# Adjusting share of Rb replaced by K to reach a target lattice parameter c for CsRb3I2Br2 (I4/mmm)

The question is which share of Rb replaced by K brings the lattice parameter c of CsRb3I2Br2 (I4/mmm) to 14.5052 Å, within 0.0200 Å. It is answered by vdW-DF calculations carried out with SIESTA. Runs are available at 0, 33.3, 66.7 and 100 % and at no intermediate or further settings.

At 100 %, the first calculation gives 14.0598 Å. With the first run at the edge of the range giving too low a value, the search could only move in one direction. 66.7 % was therefore used next and gave 14.2254 Å.

From the last two runs, a linear estimate gives roughly 10 %. The next run is therefore at 0 %, the nearest possible setting, and gives 14.5182 Å. This is sufficiently close to the target of 14.5052 Å, so the search ends after three runs.